Target: a Debye temperature of 227 K, within 10 K, for one of 11 crystals of three elements. Calculations are done one at a time with SCAN in VASP 6.6.1. Earlier calculations give the mean nearest-neighbour distance of each candidate:

```
candidate                   mean nearest-neighbour distance (Å)
YRuBi (half-Heusler)                                     2.8590
Al4As3P (P-43m)                                          2.4129
CsCuCl3 (cubic perovskite)                               2.6621
La3PbC (Pm-3m)                                           2.8258
TiSiO4 (Cmmm)                                            1.8190
PbTiO3 (cubic perovskite)                                2.1295
Al3SbAs2 (P3m1)                                          2.4893
Pb2SeS (P4/mmm)                                          3.0253
CsHgCl3 (cubic perovskite)                               2.8754
NaLi2As (Heusler)                                        2.7620
Y3PbC (Pm-3m)                                            2.6530
```

Among crystals of three elements, a larger mean nearest-neighbour distance mostly goes with a lower Debye temperature, according to earlier results. The choice follows this.

For Y3PbC, taken first, the Debye temperature is 348 K. The result is above target. Next comes YRuBi, whose mean nearest-neighbour distance is larger at 2.8590 Å, and it gives 233 K. This crystal fits the target, and the search ends after two runs.